# Worked example: tuning the mean nearest-neighbour distance of Al2AsP (R3m) through the biaxial strain in the (0001) plane

For Al2AsP (R3m), we look for the biaxial strain in the (0001) plane at which the mean nearest-neighbour distance comes to 2.400 Å, allowing a deviation of 0.001 Å. Each run uses PBEsol in Quantum ESPRESSO 7.5. Calculations are available only at the following settings: -1, 0, +1 and +2 %.

The first run, at 0 %, gives 2.391 Å. So far the result is too low. We know that stretching a crystal usually moves its atoms apart. Following that, the next run uses +2 % and yields 2.407 Å. Fitting a straight line to the last two results puts the target at roughly +1.1 %. Running at +1 %, the nearest setting, gives 2.400 Å. That value lies close enough to the target of 2.400 Å, and the search stops after three runs.